## CdHgC2O6 (R-3): setting the minimum direct gap by means of biaxial strain in the (0001) plane

This section describes a search for the biaxial strain in the (0001) plane that brings the minimum direct gap of CdHgC2O6 (R-3) to 2.233 eV, within 0.010 eV. All runs use PBE in VASP. The set of admissible settings is restricted to 0, +1.5, +3 and +4.5 %.

Starting at +4.5 %, the value obtained is 1.988 eV.

At the extreme setting used first, the computed value is too low. The remaining settings lie on a single side, and +3 % is taken next. It gives 2.127 eV.

Fitting a straight line to the two most recent runs gives an estimate of about +1.9 %. The nearest setting that can be used is +1.5 %, where the result is 2.229 eV.

The deviation from 2.233 eV is within the tolerance. The search is therefore complete after three runs.

The following table records every run described above, in the order of execution.

\begin{tabular}{lr}
\hline
strain (\%) & minimum direct gap (eV) \\
\hline
4.5 & 1.988 \\
3 & 2.127 \\
1.5 & 2.229 \\
\hline
\end{tabular}